Using Quantum ESPRESSO and PBEsol, we look for the pressure at which the calculated mean nearest-neighbour distance of Cu (fcc) equals 2.490 Å, allowing a deviation of 0.001 Å. The set of possible settings is fixed: runs can be made at 0, 1.5, 3, 4.5 and 6 GPa, but not at any other value.

As a starting point we take 0 GPa, and the result is 2.519 Å. Since the value is too high and pressure usually brings the atoms closer together, there is no need to test settings on the other side. The next run, at 3 GPa, produces 2.502 Å.

The linear estimate based on the last two runs is about 5.1 GPa. Since 4.5 GPa is the nearest setting we have, we run there and find 2.497 Å. A straight line through the last two runs reaches the target at about 6.6 GPa. The nearest available setting is 6 GPa, and it gives 2.490 Å. Since the value now falls within the tolerance, no further runs are needed, and the search finishes after four runs.